Screening films that contain indium by electron affinity

Among 8 films that contain indium, I looked for one with an electron affinity of 3.8 eV, within 0.1 eV. I calculated the electron affinity with r2SCAN+D3(BJ) in GPAW, one candidate at a time. I took the crystal structures as relaxed with PBEsol and did not relax them again.

Each candidate's band gap is known from earlier calculations and is given in the following table.

| candidate | crystal structure | film | band gap (eV) |
|---|---|---|---|
| InN(110) | zinc blende | 7.1 Å | 0.82 |
| GaInAsN(11-20) | P3m1 | 5.4 Å | 0.35 |
| InAlN2(110) | I-42d | 10.0 Å | 1.39 |
| AlIn2P3(010) | Imm2 | 18.2 Å | 1.53 |
| InAs(110) | zinc blende | 6.5 Å | 0.63 |
| Al2Ga2In2Sb3As3(100) | – | 8 Å, Sb at the surface | 0.57 |
| AlGaInN3(100) | P2_1 | 9.8 Å | 1.79 |
| In2AsP(11-20) | P3m1 | 8.4 Å | 1.66 |

In my earlier results for films that contain indium, those with a larger band gap mostly have a smaller electron affinity. I used this to guide the choice, but only within films that contain indium. The first candidate was InN(110). Its electron affinity came out as 4.7 eV. Since the result was too high, the next candidate needed a larger band gap. I chose AlGaInN3(100), with 1.79 eV, and got 3.8 eV. That matches the target of 3.8 eV within the tolerance, which makes this crystal the one sought. The search took two runs.